Which of 10 crystals that contain tin has a longitudinal speed of sound of 5.292 km/s, within 0.200 km/s? The longitudinal speed of sound is calculated with GFN1-xTB in tblite 0.8.0, one candidate at a time. The mean atomic mass of each candidate is already known and is listed below.

| candidate | mean atomic mass (u) |
|---|---|
| Si4Ge5Sn (I-4m2) | 59 |
| SiGe4Sn (C2) | 73 |
| Si3Ge5Sn2 (R3m) | 68 |
| Si4Ge3Sn (P-43m) | 56 |
| Si3SnC4 (Cm) | 31 |
| Si4SnC5 (Cm) | 29 |
| Ge3Sn5 (P-43m) | 101 |
| GeSn (zinc blende) | 96 |
| Si7Ge4Sn3 (Cm) | 60 |
| Si7SnC8 (F-43m) | 26 |

To choose among the candidates, we use what earlier results show for crystals that contain tin: a higher mean atomic mass mostly comes with a lower longitudinal speed of sound.

1. The search begins with Ge3Sn5, whose longitudinal speed of sound is 3.988 km/s.
2. That is below the target, so the next candidate has a lower mean atomic mass: GeSn, at 96 u. It gives 4.107 km/s.
3. Below the target. Next is SiGe4Sn, with a mean atomic mass of 73 u, which is lower. The calculation gives 4.202 km/s.
4. The result is too low. We move to a crystal with a lower mean atomic mass, Si7Ge4Sn3 (60 u), which gives 5.412 km/s.

So this crystal meets the target 5.292 km/s, and no further candidates need to be checked.